Reaching a target transverse strain in MgZnO2 (P4/mmm) by varying the strain along [110] under uniaxial stress

The question: at which strain along [110] under uniaxial stress does the transverse strain of MgZnO2 (P4/mmm) reach 0.9 %, within 0.1 %? Calculations with PBE in SIESTA 5.4.2 answer it. Runs are available only at -3, -1.5, +1.5 and +3 %.

We begin at -1.5 %. The result is 0.5 %.

At this point the value is too low. A known fact helps here: a crystal that is stretched in one direction usually shrinks across it. It points the search toward -3 %. The value for -3 % is 0.9 %.

This meets the target within the tolerance. The search took two runs.